Target: a mean nearest-neighbour distance of 2.497 Å for Ti2PdPtSi2 (Pmn2_1), within 0.002 Å. Setting: biaxial strain in the (100) plane. Method: PBE in VASP. Calculations are available only at 0, +1, +2 and +3 %.

Run one uses +1 % and gives 2.501 Å. The value so far is too high. Since stretching a crystal usually moves its atoms apart, the next run uses 0 %. It gives 2.491 Å. No setting meets the tolerance. The target of 2.497 Å lies between the results for 0 % and +1 %, two neighbouring settings. The closer one is +1 %, with 2.501 Å. A straight line between the two results reaches the target near +0.6 %.